**Finding a target formation energy among crystals that contain lanthanum**

To find, among 14 crystals that contain lanthanum, the one with a formation energy of -2.79 eV/atom, within 0.10 eV/atom, I calculated the candidates one by one using PBE in Quantum ESPRESSO 7.5.

For each candidate, the mean nearest-neighbour distance is known from earlier calculations. Here they are:

| candidate | mean nearest-neighbour distance (Å) |
|---|---|
| La2NiSiO6 (P4/mmm) | 1.99 |
| La2PN (P4/mmm) | 2.86 |
| LaAlInAu3 (P2/m) | 2.84 |
| La3Y (P6_3/mmc) | 3.69 |
| LaAl2Ge2 (P-3m1) | 2.69 |
| LaNbO4 (I4_1/a) | 1.98 |
| NaLaRu2O6 (P4/mmm) | 2.11 |
| LaNbSi2O8 (I-4m2) | 1.75 |
| LaAg3B2 (P6/mmm) | 2.49 |
| LaY (R-3m) | 3.63 |
| NaLaZr2O6 (I-42m) | 2.19 |
| LaLuO3 (P3m1) | 2.26 |
| La2CoNi (R3m) | 2.67 |
| LaTi2BiO6 (R32) | 2.10 |

Earlier results for crystals that contain lanthanum show that those with a larger mean nearest-neighbour distance mostly have a higher formation energy, and I used this to guide the choice. My first choice was La3Y, and its formation energy turned out to be 0.03 eV/atom. Since the result was above the target, I moved to LaAg3B2, with a smaller mean nearest-neighbour distance of 2.49 Å, and got 0.41 eV/atom. LaAg3B2 did not behave as the rule of thumb suggested and moved the result away from the target. Evidently the mean nearest-neighbour distance is not the whole story, and I kept going. Since the result was above the target, I moved to LaNbSi2O8, with a smaller mean nearest-neighbour distance of 1.75 Å, and got -2.75 eV/atom. This is therefore the crystal the search was meant to find, reached after three runs.